**Search among crystals of space group R3m that contain selenium for a set mean nearest-neighbour distance**

Task: find which of 10 crystals of space group R3m that contain selenium has a mean nearest-neighbour distance of 2.8259 Å, within 0.0200 Å. The mean nearest-neighbour distance is calculated for one candidate at a time, with PET-MAD-S 1.6+D3(BJ) in UPET.

Candidates and their known mean atomic mass:

```
candidate	mean atomic mass (u)
Cd4Te3Se	113.93
In4TeSe2S	97.11
InSe	96.90
Ga2SeS	62.62
Zn4Te3Se	90.41
ZnCdSe2	83.93
SbAsTeSe2	96.44
MgZn6Se7	69.24
BiPTe2Se	114.83
Hg4Te3Se	158.02
```

In earlier results for crystals of space group R3m that contain selenium, mean atomic mass and mean nearest-neighbour distance mostly rise together. A higher mean atomic mass points to a larger mean nearest-neighbour distance. The next candidate is picked on that basis.

Ga2SeS is calculated first and gives 2.3935 Å. Too low, so we look for a higher mean atomic mass. BiPTe2Se has 114.83 u. It gives 2.8567 Å. By a straight line through the last two results, the target lies near 111.36 u in mean atomic mass. Cd4Te3Se is closest at 113.93 u. It gives 2.7522 Å. Summary after three runs: the wanted crystal should have a mean atomic mass from 113.93 u to 114.83 u. This estimate comes from the results and the search rule. No remaining candidate fits the interval. The best result was 2.8567 Å, for BiPTe2Se.